There are 8 crystals that contain boron to choose from, and the goal is a band gap of 2.8 eV within 0.1 eV. Candidates are calculated in turn with LDA in VASP 6.6.1. All geometries come from an earlier relaxation with PBE+D3(BJ).

Here is the mean atomic mass for all candidates, which was known beforehand.

| candidate | structure | mean atomic mass (u) |
|---|---|---|
| AlB3P4 | Imm2 | 22.91 |
| AlB3N4 | Imm2 | 14.43 |
| FeB3N4 | P-6m2 | 18.04 |
| GaInBAs3 | P6_3mc | 70.02 |
| AlB3As4 | Imm2 | 44.89 |
| AlB7P8 | P-6m2 | 21.90 |
| AlB3N4 | P-6m2 | 14.43 |
| AlGaBAs3 | P6_3mc | 55.38 |

Among crystals that contain boron, a higher mean atomic mass has mostly gone with a smaller band gap in earlier results, so the next candidate is chosen accordingly.

Starting with AlGaBAs3, the calculated band gap is 0.0 eV.

Since the value falls short, a candidate with a lower mean atomic mass comes next. That is AlB3N4 (Imm2) (14.43 u), which gives 2.8 eV.

This is close enough to 2.8 eV, and the search ends here after two runs.